# Locating the strain along [1-100] under uniaxial stress that yields a desired transverse strain for Ti3Co3Si2Ge (P-6)

For Ti3Co3Si2Ge (P-6), we vary the strain along [1-100] under uniaxial stress until the transverse strain matches 0.411 % to within 0.070 %, calculated with LDA in Quantum ESPRESSO 7.5. Runs can be carried out only at -2.4, -1.2, +1.2 and +2.4 %, with no intermediate settings.

We start at −2.4 % and obtain 0.742 %. The value obtained so far is too high. It is known that a crystal that is stretched in one direction usually shrinks across it, so the search moves to +1.2 % and obtains −0.354 %.

A linear estimate from the last two points places the target near −1.3 %. We run the closest setting, −1.2 %, and obtain 0.365 %. No further adjustment is required, as this result meets the tolerance.